## Search for a target electron affinity among films with (001) faces that contain oxygen

Calculations with PBE in Quantum ESPRESSO, carried out for one candidate at a time, are used to find which of 13 films with (001) faces that contain oxygen has an electron affinity of 4.47 eV within 0.10 eV. The geometries used here come from an earlier relaxation with PBEsol.

The band gap of every candidate is known from earlier calculations and is given in the following table.

```
candidate         crystal structure                    film  band gap (eV)
MgZnO2(001)                       –  8 Å, Zn at the surface          1.417
Al2SiO5(001)                   Cmcm                   9.1 Å          5.215
SiGeO4(001)                  P2_1/c                   9.4 Å          2.665
Sn3S2O4(001)                      –   8 Å, S at the surface          0.865
ZnO(001)                  rock salt                  17.1 Å          0.875
Zr3Si3Se4O8(001)                  –  8 Å, Se at the surface          0.320
ZrO2(001)                    P2_1/c                  10.4 Å          3.582
MgO(001)                          –  8 Å, Mg at the surface          3.606
GeO2(001)                    rutile                   7.2 Å          0.634
Zr3Si3S4O8(001)                   –   8 Å, S at the surface          1.264
ZrSiO4(001)                       –   8 Å, O at the surface          4.173
Sn3Se2O4(001)                     –  8 Å, Se at the surface          0.668
TiGeO4(001)                 P-42_1m                  17.6 Å          1.567
```

Earlier calculations on films with (001) faces that contain oxygen indicate that band gap and electron affinity mostly move in opposite directions: a larger band gap usually accompanies a smaller electron affinity. The candidates are chosen accordingly. MgZnO2(001) is taken first and gives 3.51 eV. A result below the target calls for a crystal with a smaller band gap. The next candidate, Zr3Si3Se4O8(001) (0.320 eV), gives 4.40 eV. With its result inside the tolerance, this crystal is the one sought, and no further candidates are examined.